For SnSb (rock salt), the question is which strain along [001] under uniaxial stress gives a density of 7.02 g/cm³, within 0.01 g/cm³. Calculations with PBEsol, run in VASP, are used to answer it. The runs were limited to -1, -0.5, 0, +0.5 and +1 %, and any answer has to be chosen from among these settings.

The search starts at -0.5 %, and the value there is 7.10 g/cm³. Because stretching a crystal usually lowers its density, a result that is too high tells us which side to search on. The next run uses 0 % and gives 7.07 g/cm³. From the last two runs, a linear estimate places the target at roughly +0.83 %. The next run is at +1 %, the closest available setting, and yields 7.02 g/cm³. Since this lies within the tolerance, the search is finished.

The table below lists every run described above, in the order in which it was carried out.

\begin{tabular}{lr}
\hline
strain (\%) & density (g/cm³) \\
\hline
-0.5 & 7.10 \\
0 & 7.07 \\
1 & 7.02 \\
\hline
\end{tabular}